Goal: among 12 crystals that contain carbon, find one with a minimum direct gap of 2.51 eV, within 0.10 eV. Minimum direct gap is calculated one candidate at a time with PBE in Quantum ESPRESSO. The table lists the known mean atomic mass of each candidate.

```
candidate,mean atomic mass (u)
Al2CS (R3m),24.5
VAlC2 (R3m),25.5
SiC3 (R3m),16.0
CO2 (P6_222),14.7
Si3PbC4 (P3m1),42.4
CsAuC2N2 (R-3),63.7
NaLi3C2O6 (C2/m),13.7
MgC2 (I4/mmm),16.1
GeC (wurtzite),42.3
SiC (zinc blende),20.0
Rb4AuIrC4 (P-3m1),77.9
Li2CN2 (I4/mmm),10.8
```

The choice follows a trend seen before in crystals that contain carbon. A higher mean atomic mass there mostly means a smaller minimum direct gap.

First candidate: Al2CS. Minimum direct gap: 1.81 eV.

Result too low. Next candidate CO2, mean atomic mass 14.7 u, lower than before. Result 6.26 eV.

Result too high. Next candidate SiC, mean atomic mass 20.0 u, higher than before. Result 4.54 eV.

After three runs, the search stops here. The trend in the results and the search rule place the wanted mean atomic mass between 20.0 u and 24.5 u, and no untried crystal has a value there. The nearest was Al2CS's, at 1.81 eV.